### Al3GaSb2As2 (Cmm2): biaxial strain in the (001) plane required for a specified volume per atom

Calculations with PBEsol in VASP are used to find the biaxial strain in the (001) plane at which Al3GaSb2As2 (Cmm2) has a volume per atom of 26.478 Å³, within 0.040 Å³. The set of permitted settings is limited to 0, +1.2, +2.4 and +3.6 %.

The search starts at +1.2 %, where the result is 26.208 Å³.
The result is too low, and because stretching a crystal usually gives it more volume, the search moves to +2.4 %. This run gives 26.500 Å³.
This is within the tolerance of the target, and the search ends after two runs.
An interpolation between the runs puts the exact target of 26.478 Å³ near +2.31 %.